Sought is the one among 12 crystals that contain tungsten whose minimum direct gap equals 1.86 eV within 0.03 eV. Each candidate is calculated in turn with HSE06 using VASP. All calculations use structures relaxed beforehand with PBE+D3(BJ).

Known values of mean atomic mass for all candidates:

```
candidate   structure  mean atomic mass (u)
WMoTe2S2           Cm                  99.9
WMoSe4          P-6m2                  99.3
W3MoSe2S6        P3m1                  83.1
WS2               R3m                  82.7
W2SeS3           Pmm2                  90.5
W3MoSe2S6          Cm                  83.1
WS3           P-42_1m                  70.0
WMo3S8             Cm                  60.7
W3Se2S4            Cm                  93.1
W2TeSe3        P2_1/m                 122.0
W3MoTe3Se5         Pm                 118.8
WMoSe3S            Cm                  91.5
```

Since earlier results for crystals that contain tungsten show a smaller minimum direct gap mostly where the mean atomic mass is higher, the candidates are chosen with this in mind.

The first candidate is W3MoSe2S6 (P3m1), with a minimum direct gap of 1.55 eV. The next candidate, WS3, has a lower mean atomic mass (70.0 u), as the last result was too low. It gives 1.86 eV. The target of 1.86 eV is met within the tolerance by this crystal, and no further candidates are needed.